For Si5GeN8 (Pm), the biaxial strain in the (001) plane is sought at which the density equals 3.37 g/cm³ to within 0.01 g/cm³. Each run uses GFN1-xTB in tblite 0.8.0. The available settings are limited to -2.4, -1.6, -0.8 and 0 %.

At 0 %, the first run yields 3.33 g/cm³. So far the value is too low. The next setting, -1.6 %, is chosen on the side indicated by the fact that stretching a crystal usually lowers its density, and it gives 3.40 g/cm³.

A straight line through the last two runs reaches the target at about -0.91 %. The nearest available setting is -0.8 %, which gives 3.37 g/cm³. This meets the target of 3.37 g/cm³ within the tolerance, and no further runs are needed.